Question: at which strain along [1-100] under uniaxial stress does the uniaxial stress of As (R-3m) reach −2.588 GPa, within 0.300 GPa? We answer this with LDA calculations in VASP. Runs are only possible at -2.4, -1.2, +1.2 and +2.4 %.

Run 1 is at −1.2 % and gives −1.239 GPa. The last result is too high. The relevant physics is that more stretching needs more tensile stress. −2.4 % lies on the side this suggests. Its result is −2.777 GPa. This meets the target. At −2.4 %, the value is −2.777 GPa, after two runs in total. An interpolation between runs places the exact value of −2.588 GPa at about −2.25 %.